Calculations with PET-OMAD-S in UPET are used to find out which biaxial strain in the (11-20) plane brings the maximum zone-centre phonon frequency without LO shift of CdZnS2 (P3m1) to 328.26 cm⁻¹, to within 0.80 cm⁻¹. Only a fixed set of settings is available for the runs, namely -3, -2, -1 and 0 %.

A first run is made at 0 %, and it gives 321.83 cm⁻¹. Since the first result was too low and it came from the setting at the very end of the range, the search had to move in the only direction left. This led to -1 %, which gave 328.10 cm⁻¹. This is within the tolerance of the target, so the search ends here.